The question is at which biaxial strain in the (100) plane the volume per atom of Mn2AlSb (P2_1) comes to 15.45 Å³, within 0.03 Å³. The runs use PET-OMat-S in UPET. The choice of setting is limited to -1.6, -0.8, 0, +0.8 and +1.6 %.

At +1.6 %, the first run gives 15.87 Å³.

The value so far is too high. Since stretching a crystal usually gives it more volume, the next setting is 0 %. It gives 15.60 Å³.

Drawing a straight line through the last two results points to about -0.89 %. The next run is at -0.8 %, the nearest possible. It gives 15.46 Å³.

The result is close enough to the target. No further run is needed.